# Screening of crystals that contain nitrogen with respect to band gap

For a set of 8 crystals that contain nitrogen, a candidate with a band gap of 1.9 eV, within 0.1 eV, was sought. The calculations were performed with PySCF and PBE, one candidate at a time. Values of the mean atomic mass, available for all candidates beforehand, are collected below.

```
candidate          mean atomic mass (u)
Ga4PN3 (P-43m)                       44
ScAlN2 (P3m1)                        25
Al2Ga2SbN3 (P3m1)                    45
ZrSi4GeN8 (I-4)                      28
Ge3N4 (I-43d)                        39
Y2InN3 (P-3m1)                       56
Sc2InN3 (I4/mmm)                     41
Ga3AlN4 (P3m1)                       37
```

Candidates were selected with the help of earlier results for crystals that contain nitrogen, which show that a higher mean atomic mass mostly coincides with a smaller band gap.

Initially, Sc2InN3 was calculated, and its band gap was found to be 0.6 eV. The result lay below the target. Accordingly, a candidate with a lower mean atomic mass was selected, namely ScAlN2 (25 u), which gave 2.9 eV. The result lay above the target. Accordingly, a candidate with a higher mean atomic mass was selected, namely Ga3AlN4 (37 u), which gave 2.1 eV. Fitting a straight line to the last two results pointed to a mean atomic mass of about 40 u. Next was Ge3N4, with 39 u, the nearest available. Result: 1.6 eV. The search was ended without a match after four runs. From the results obtained and the rule used to guide the search, the wanted crystal would be expected to have a mean atomic mass between 37 u and 39 u, but none of the untried candidates falls within this interval. The closest value was found for Ga3AlN4, at 2.1 eV.